Among 9 crystals that contain beryllium, one with a volume per atom of 17.16 Å³ within 0.60 Å³ is sought. The calculations use PBE in VASP 6.6.1, one candidate at a time.

The mean atomic mass is already known for each candidate and is listed below.

| candidate | structure | mean atomic mass (u) |
|---|---|---|
| Be7S | P1 | 11.89 |
| Be2Se3 | R3m | 50.99 |
| Be2CdS | Fmmm | 40.62 |
| BeS | Cmme | 20.54 |
| PrBe3Si | R-3m | 39.21 |
| BeSnAs4 | F-43m | 71.24 |
| YBe | CsCl type | 48.96 |
| Be2SeO2 | P4/mmm | 25.80 |
| Na3Be2GaSb3 | P6/mmm | 58.00 |

For crystals that contain beryllium, earlier results indicate that volume per atom is mostly larger where mean atomic mass is higher. The search uses this to pick candidates. The first candidate is Be7S, with a volume per atom of 9.81 Å³. The value lies below the target. A candidate with a higher mean atomic mass is needed. Be2SeO2, at 25.80 u, gives 12.87 Å³. Joining the last two results by a straight line gives a mean atomic mass of about 45.30 u. YBe, with 48.96 u, is nearest among those left and yields 19.94 Å³. Next, PrBe3Si is chosen, since its mean atomic mass of 39.21 u lies nearest to the 39.85 u given by a straight line through the last two results. It gives 17.32 Å³. The search is complete after four runs, since this crystal meets the target.